At which share of Zn replaced by Cd does the lattice parameter c of Mg2Zn3O5 (Imm2) reach 4.606 Å, within 0.020 Å? Calculations with SevenNet-0 in SevenNet are used to answer this question. Calculations are available only at the following settings: 0, 33.3, 66.7 and 100 %.

Starting at 33.3 % gives a value of 4.707 Å. This is too high, and a single run does not show which way to go, so a second run is made at 66.7 %. It gives 4.839 Å. Drawing a straight line through the last two points places the target near 8 %. The run is made at 0 %, the nearest possible setting, and returns 4.606 Å. With this result inside the tolerance, the search is complete after three runs.